This brief searches 12 crystals that contain gallium for one whose Young's modulus is 71 GPa, to within 7 GPa. Each candidate is calculated in turn with PBE, using the unnamed code. The table lists the formation energy of each candidate, taken from earlier calculations.

```
candidate,structure,formation energy (eV/atom)
Y2Sc3GaN6,C2/m,-1.42
AlGa2In3As3P3,P31c,-0.28
GaInO3,R32,-1.62
Ga4P3N,R3m,-0.26
Al3GaO6,R3,-2.68
Al3GaSe6,R3,-0.68
GaInCu2O4,P-6m2,-1.16
Ga4SbAsP2,Amm2,-0.29
Ga4In2As3P3,Cm,-0.32
Sc2Al4GaInO12,P-1,-2.59
Ga6As,R-3m,0.01
Ga4Bi3Sb,I4mm,0.04
```

Earlier results for crystals that contain gallium show that those with a higher formation energy mostly have a lower Young's modulus. This guides the choice of candidates.

The first candidate is Ga4SbAsP2, and its Young's modulus comes out as 98 GPa. The result lies above the target. The next candidate therefore has a higher formation energy: Ga6As, at 0.01 eV/atom, which gives 67 GPa. This crystal is the one that was looked for, and the search ends here.